Selecting crystals that contain sulfur by their formation energy

Among 16 crystals that contain sulfur, we searched for one with a formation energy of -1.10 eV/atom to within 0.03 eV/atom. Each candidate was calculated in turn with optB86b-vdW as implemented in VASP.

The mean nearest-neighbour distance of each candidate is known from earlier calculations and is listed below.

| candidate | structure | mean nearest-neighbour distance (Å) |
|---|---|---|
| Cd4TeSeS2 | P4mm | 2.6682 |
| Ta2S5 | Cmmm | 2.3842 |
| In3TlS4 | I-42m | 2.7135 |
| Zn3PbTeSe2S | Pm | 2.5021 |
| ZnS | wurtzite | 2.3408 |
| BeS | P-3m1 | 2.0912 |
| In4Te2SeS | P3m1 | 2.7328 |
| Bi4Te4SeS | P2/m | 3.0461 |
| ReMoSe2S2 | P-6m2 | 2.4790 |
| InS | I4/mcm | 2.7117 |
| PtSeS | P3m1 | 2.4653 |
| MgZn3TeSe2S | Pm | 2.4641 |
| In4TeSeS2 | P3m1 | 2.6587 |
| ReWTe2S2 | P3m1 | 2.5210 |
| GaInS2 | P-6m2 | 2.4476 |
| Sb4Te3S3 | C2/m | 2.7878 |

Earlier results for crystals that contain sulfur show that those with a larger mean nearest-neighbour distance mostly have a higher formation energy. This trend guides the choice of candidates. PtSeS was calculated first and gave a formation energy of -0.42 eV/atom. To lower the result, the next candidate needed a smaller mean nearest-neighbour distance. BeS, with 2.0912 Å, gave -1.11 eV/atom. It is therefore the crystal that was looked for. The search required two runs.